A search was made for the biaxial strain in the (100) plane at which the minimum direct gap of SiGeN2O (Cm) equals 3.595 eV to within 0.010 eV, using PBE as implemented in VASP. Calculations are available only at -2.4, -1.6, -0.8 and 0 %, so the search is confined to these settings.

The value obtained at 0 %, the starting point, is 3.408 eV. With the first run placed at one end of the range of settings and its result too low, the remaining candidates all lay on one side, and the following run, at −0.8 %, gave 3.509 eV.

Drawing a straight line through the last two points suggests a setting of about −1.48 %. The calculation at −1.6 %, the nearest possible value, gives 3.599 eV. This is close enough to the target of 3.595 eV, and the search ended after three runs.